Finding the strain along [010] under uniaxial stress that gives Sc5InN6 (P2/m) a desired volume per atom

Calculations with PBE in VASP are used to determine the strain along [010] under uniaxial stress at which Sc5InN6 (P2/m) reaches a volume per atom of 11.937 Å³, allowing a deviation of 0.010 Å³. Calculations are available only at -2, -1, 0, +1 and +2 %, so the answer can be given only in terms of these settings.

At -1 %, the initial run produces 11.719 Å³.

The present value is too low. Given that stretching a crystal usually gives it more volume, the appropriate step is towards 0 %, and the run at that setting returned 11.789 Å³.

From a straight line through the last two results, the target should be reached at about +2.1 %, and the run at the nearest available setting, +2 %, yields 11.931 Å³.

The result is thus within the tolerance, which concludes the search after three runs.

Taken together, the runs of this section appear in the following table in chronological order.

```
strain (%),volume per atom (Å³)
-1,11.719
0,11.789
2,11.931
```